We look for the strain along [0001] under uniaxial stress that gives GaN (wurtzite) a volume per atom of 11.44 Å³, to within 0.01 Å³, using r2SCAN in VASP 6.6.1. The setup allows runs at -1.5, -1, -0.5 and 0 % and at no other settings.

Starting point -0.5 %. Result: 11.40 Å³.

The current value is too low. Because stretching a crystal usually gives it more volume, the search continues with 0 % and gets 11.44 Å³.

The value is close enough to 11.44 Å³, so the search closes after two runs.